## Locating a desired value of refractive index among crystals that contain aluminium

The question is which of 11 crystals that contain aluminium has a refractive index of 2.96, within 0.05. The refractive index is calculated with PBE in VASP, one candidate at a time.

Earlier calculations give the band gap for each candidate, as shown below.

```
candidate  structure  band gap (eV)
GaAlN2           R3m           2.52
YAlO3            R32           4.12
Al3InN4         C2/m           2.89
Al3BP4         P-43m           1.04
Al5GaAs5P       Pmm2           1.32
Y2ScAlO6         R-3           4.37
K2ZrAlBO6        R3m           3.46
AlAgS2         I-42d           1.88
Al2SeS        Pmn2_1           1.77
ScAlO3           R3c           4.67
Al2B3As5          C2           0.99
```

For crystals that contain aluminium, earlier calculations indicate that the refractive index is mostly lower where the band gap is larger. The search made use of this.

1. For Y2ScAlO6, the first crystal calculated, the refractive index is 2.11.
2. Too low a value calls for a smaller band gap, so AlAgS2, with 1.88 eV, follows and gives 2.41.
3. The result lies below the target, and the search moves to a smaller band gap. For Al2B3As5 (0.99 eV) the calculation yields 3.33.
4. Drawing a straight line through the last two points suggests a band gap of roughly 1.35 eV, and Al5GaAs5P, at 1.32 eV, is the closest candidate left. Its value is 3.15.
5. From the last two results, a linear estimate points to a band gap of about 1.67 eV. Among the crystals not yet calculated, Al2SeS lies nearest, at 1.77 eV, and gives 2.50.

The search ended without a match. Taken together, the results and the rule that guided the search place the sought crystal at a band gap between 1.32 eV and 1.77 eV, yet none of the remaining candidates falls within that interval. The closest value obtained was that of Al5GaAs5P, at 3.15.